Selecting a crystal by maximum zone-centre phonon frequency without LO shift among crystals of space group F-43m

We seek, among 10 crystals of space group F-43m, one whose maximum zone-centre phonon frequency without LO shift is 336 cm⁻¹ within 20 cm⁻¹, calculating the maximum zone-centre phonon frequency without LO shift of one candidate at a time with PBEsol in SIESTA 5.4.2.

The volume per atom of each candidate is known from earlier calculations:

| candidate | volume per atom (Å³) |
|---|---|
| Zn4WO7 | 13.0 |
| NiCuAgBi | 16.6 |
| RbKPtI6 | 36.3 |
| KNaGeF6 | 15.2 |
| Li2CuSn | 15.1 |
| KAl2Ga | 21.4 |
| LuCu4Pt | 13.7 |
| NiAgAu2 | 15.4 |
| YCu4Pt | 14.0 |
| ZrInFeCo | 14.8 |

Trend for crystals of space group F-43m from earlier results: larger volume per atom, mostly lower maximum zone-centre phonon frequency without LO shift. The candidates are chosen accordingly.

1. Run 1, Zn4WO7: 801 cm⁻¹.
2. Since the last result is too high, the next candidate has a larger volume per atom: KAl2Ga, at 21.4 Å³, giving 232 cm⁻¹.
3. Below the target, so the choice moves to a smaller volume per atom. NiCuAgBi (16.6 Å³) gives 152 cm⁻¹.
4. With NiCuAgBi, the result moved away from the target. The rule of thumb fails here, so volume per atom is not the only factor. The search continues. Since the last result is too low, the next candidate has a smaller volume per atom: LuCu4Pt, at 13.7 Å³, giving 342 cm⁻¹.

This meets the target of 336 cm⁻¹, so the search ends with this crystal.